Calculations with MACE-MPA-0+D3(BJ) in MACE 0.3.16 were run to find the strain along [0001] under uniaxial stress that brings the density of HfSeS (P3m1) to 7.139 g/cm³, within 0.010 g/cm³. For this search, the permitted settings are -4.5, -3, -1.5 and 0 % and no others.

The first run, at 0 %, gives 7.048 g/cm³.

So far the value is too low. Since stretching a crystal usually lowers its density, the next setting lies on the side that corrects this, and −1.5 % gives 7.142 g/cm³.

With this, the search is complete after two runs.